Density of crystals that contain tin: search for a set value

We seek, among 9 crystals that contain tin, one whose density is 6.32 g/cm³ within 0.10 g/cm³, calculating the density of one candidate at a time with SevenNet-0 in SevenNet 0.13.0.

The mean atomic mass of each candidate is already known:

```
candidate  structure  mean atomic mass (u)
ZnSnN2        Pna2_1                 53.03
Y2NiSnO6      P4/mmm                 45.12
MgIn2SnO6      P-6m2                 46.86
Si2SnO6           C2                 30.10
Zr3SnO8        I-42m                 43.36
HfSi2SnO8       Fmm2                 40.11
Ca2ZrSnO6       I4/m                 38.61
Si3Ge4Sn        P3m1                 61.69
HfSnO4        I4_1/a                 60.20
```

The choice is guided by earlier results for crystals that contain tin, in which those with a higher mean atomic mass mostly also have a higher density.

First candidate: Zr3SnO8, with a density of 6.07 g/cm³.

Below the target, so the choice moves to a higher mean atomic mass. Y2NiSnO6 (45.12 u) gives 6.01 g/cm³.

Against the rule of thumb, Y2NiSnO6 moved the result away from the target. Mean atomic mass alone does not decide, and the search goes on. Since the last result is too low, the next candidate has a higher mean atomic mass: MgIn2SnO6, at 46.86 u, giving 5.94 g/cm³.

Result for MgIn2SnO6: further from the target, against expectation from mean atomic mass. The search continues nonetheless. Since the last result is too low, the next candidate has a higher mean atomic mass: ZnSnN2, at 53.03 u, giving 6.27 g/cm³.

This meets the target of 6.32 g/cm³, so the search ends with this crystal.